### The band gap of crystals of space group Fm-3m and selection of a candidate with the target value

Among 10 crystals of space group Fm-3m, the one with a band gap of 3.054 eV, within 0.200 eV, was sought. The band gap was calculated for one candidate at a time at the G0W0@PBEsol level with VASP 6.6.1. All calculations were performed on geometries previously relaxed with r2SCAN.

Values of the mean atomic mass, available for all candidates beforehand, are collected below.

| candidate | mean atomic mass (u) |
|---|---|
| Na3TlF6 | 39 |
| Cs2SiF6 | 45 |
| Ba2YNbO6 | 55 |
| K3Bi | 82 |
| Cs3Bi | 152 |
| Cs3As | 118 |
| Cs3Sb | 130 |
| Ba2HfTiO6 | 60 |
| K2SeBr6 | 71 |
| Li3Bi | 57 |

The choice of the next candidate was based on earlier results for crystals of space group Fm-3m, according to which a higher mean atomic mass is mostly accompanied by a smaller band gap.

Initially, Cs3Sb was calculated, and its band gap was found to be 1.260 eV. Since the value fell short of the target, Cs3As, with a lower mean atomic mass of 118 u, was calculated next, yielding 1.205 eV. Contrary to expectation, the value obtained for Cs3As lies further from the target, showing that the mean atomic mass alone does not govern the outcome. The search was continued. As the value was too low, K2SeBr6 was taken next because of its lower mean atomic mass of 71 u. A value of 2.914 eV was obtained. With this value, the crystal sought was found, and no further candidates were examined.